Tuning the lattice parameter a of TiNbCl6 (Fm-3m) by pressure

At which pressure does the lattice parameter a of TiNbCl6 (Fm-3m) reach 9.37 Å, within 0.02 Å? Calculations with PET-OMAD-S in UPET answer this. Runs are available only at 0, 1, 2 and 4 GPa.

The search starts at 1 GPa, which gives 9.48 Å.

It is known that pressure usually shortens the lattice parameters. The value so far being too high, 4 GPa was chosen next and gave 9.34 Å.

The target lies between the results at 1 GPa and 4 GPa, so the next run is at 2 GPa. It gives 9.43 Å.

The target of 9.37 Å falls between the results of the neighbouring settings 2 GPa and 4 GPa. No setting lies between them, and neither result is within the tolerance. 4 GPa gives the closest value, 9.34 Å. Linear interpolation estimates the crossing at about 3.3 GPa.

The following table gives every run described above, in order of execution.

| pressure (GPa) | a (Å) |
|---|---|
| 1 | 9.48 |
| 4 | 9.34 |
| 2 | 9.43 |